# Searching crystals that contain copper for a wanted melting point

Here we search among crystals. There are 12 crystals that contain copper to choose from. We want a melting point of 1162.4 K (within 20.0 K). Each calculation uses VASP 6.6.1 with PBEsol and covers one candidate. Melting was simulated with a machine-learned potential, and the result corrected to PBEsol. From earlier calculations, we have the following values of Debye temperature.

```
candidate            elastic Debye temperature (K)
AlCuS2 (I-42d)                               404.3
Cu2ZnSnS4 (I-42m)                            316.1
GaCuSe2 (I-42d)                              280.0
Hf2Cu (I4/mmm)                               275.1
CdCu2SiTe4 (I-42m)                           217.6
YCu (CsCl type)                              299.4
GaCuTe2 (I-42d)                              233.4
GaCuS2 (I-42d)                               368.0
CuInS2 (I-42d)                               284.9
MgCu2 (cubic Laves)                          395.1
Cu2ZnSnSe4 (I-42m)                           246.2
CaCu5 (P6/mmm)                               354.8
```

In earlier results for crystals that contain copper, Debye temperature and melting point mostly rise together. So we pick candidates by their Debye temperature.

1. The first candidate is CdCu2SiTe4. Its melting point comes out at 698.5 K.
2. To bring the value up, the next candidate has a higher Debye temperature: Cu2ZnSnS4 (316.1 K). The result is 976.2 K.
3. From a straight line through the last two results, we expect the target near a Debye temperature of 382.1 K. Among those left, MgCu2 is nearest, with 395.1 K. There we get 1167.2 K.

This crystal is the one we were looking for.